Runs with spline MEAM in LAMMPS were used to locate the biaxial strain in the (10-10) plane at which the maximum zone-centre phonon frequency without LO shift of Si (P6_3/mmc) equals 487.46 cm⁻¹ to within 2.00 cm⁻¹. Only -1, -0.5, 0, +0.5 and +1 % are available as settings for the runs.

The first run is at 0 % and gives 505.10 cm⁻¹.

The result lies above the target, so a second point is needed to find the direction. At -1 % the value is 521.96 cm⁻¹.

A linear estimate from the last two points puts the target near +1.05 %. The closest setting that can be run is +1 %, and it gives 487.17 cm⁻¹.

That meets the target within the tolerance, and the search ends there.

Here are all the runs described above, in the order they were made:

```
strain (%)  max. phonon at Γ, no LO shift (cm⁻¹)
0                                         505.10
-1                                        521.96
1                                         487.17
```